# Searching crystals of space group Pm for a given Young's modulus

Question: which of 12 crystals of space group Pm has a Young's modulus of 24 GPa, within 4 GPa? We calculate the Young's modulus with SevenNet-l3i5 in SevenNet, one candidate at a time. From earlier calculations, the mean nearest-neighbour distance of each candidate is already known:

| candidate | mean nearest-neighbour distance (Å) |
|---|---|
| Ni7PdSiGe7 | 2.370 |
| Ge3SnTe2S2 | 2.634 |
| Al3Ga3Ni2Pt2 | 2.498 |
| Zr4CoPt3Si4 | 2.545 |
| HfSi5N8 | 1.759 |
| Al5GaSb3As3 | 2.564 |
| HfTiRu2N2 | 2.080 |
| VNi2Pd3Si2Ge | 2.413 |
| Ni6Pd2Si3Ge | 2.325 |
| In6SbAs3P2 | 2.648 |
| SiGe2Sn3N8 | 1.901 |
| ZrHf2Ti3H6 | 1.911 |

Earlier results for crystals of space group Pm show that those with a larger mean nearest-neighbour distance mostly have a lower Young's modulus. That guides the choice here. The first crystal calculated is Ni6Pd2Si3Ge. Result: 101 GPa. Too high. So next a crystal with a larger mean nearest-neighbour distance: Ge3SnTe2S2, whose mean nearest-neighbour distance is 2.634 Å. It gives 24 GPa. This is the crystal that was sought, with a value matching 24 GPa.